The task is to find the strain along [100] under uniaxial stress at which HfSiGe3SnN8 (Pm) has a volume per atom of 13.74 Å³, to within 0.01 Å³. The answer is sought through MACE-MPA-0 calculations in MACE. Results can be obtained at -0.75, 0, +0.75 and +1.5 % and at no other setting.

At 0 %, the starting point, the result is 13.70 Å³.
The last value was too low, and stretching a crystal usually gives it more volume. Accordingly, +0.75 % is tried next and yields 13.74 Å³.
The result meets the target within the tolerance, and the search stops here, after two runs.